Calculations with SIESTA 5.4.2 at the LDA level are applied to 13 crystals of two elements, one at a time, to find a crystal whose maximum zone-centre phonon frequency without LO shift is 718.5 cm⁻¹ within 50.0 cm⁻¹.

The volume per atom of each candidate is known from earlier calculations and is listed in the following table.

\begin{tabular}{lr}
\hline
candidate & volume per atom (Å³) \\
\hline
SnTe2 (Fd-3m) & 29.997 \\
ZrTa (R-3m) & 19.347 \\
BN (P-6m2) & 8.405 \\
Al3Cu2 (P-3m1) & 14.199 \\
RuSi (P2\_13) & 12.767 \\
FeS (P4/nmm) & 14.988 \\
Ge3Sn (Cmcm) & 25.530 \\
GeSe2 (CdI2 type) & 21.818 \\
AlAs (rock salt) & 17.986 \\
SnO2 (rutile) & 12.187 \\
Cu3Au (Cu3Au type) & 12.401 \\
SrN2 (I4/mmm) & 14.302 \\
PbO (P4/nmm) & 19.172 \\
\hline
\end{tabular}

Among crystals of two elements, earlier results indicate that a larger volume per atom mostly goes together with a lower maximum zone-centre phonon frequency without LO shift, which served as a guide in selecting the next candidate. Beginning with AlAs, one obtains a maximum zone-centre phonon frequency without LO shift of 194.2 cm⁻¹. Because the last value is too low, Cu3Au is chosen next for its smaller volume per atom of 12.401 Å³, yielding 247.5 cm⁻¹. Too low a result leads next to BN, whose volume per atom of 8.405 Å³ is smaller, and the calculation gives 1423.0 cm⁻¹. On a linear estimate from the two latest results, the target corresponds to a volume per atom of roughly 10.800 Å³, so SnO2 (12.187 Å³), the closest of those left, is calculated next and yields 742.5 cm⁻¹. This crystal is therefore the one that was sought, and the search ended there.